This search looks for the share of Bi replaced by Sb at which LiInBi8Te14 (P2/m) has a lattice parameter a of 7.4453 Å, within 0.0060 Å. Each run uses LDA in SIESTA. Runs are available only at 0, 12.5, 50 and 87.5 %.

Starting at 87.5 %, the calculation gives 7.3834 Å. The starting setting was the most extreme one available. Its value fell short of the target. Settings on the far side do not exist, so the search moved the other way. With 12.5 %, the value is 7.4854 Å. The last two runs, joined by a straight line, point to about 42 %. The next run is at 50 %, the nearest setting. It gives 7.4428 Å. The target of 7.4453 Å is reached within the tolerance. The search ends here after three runs.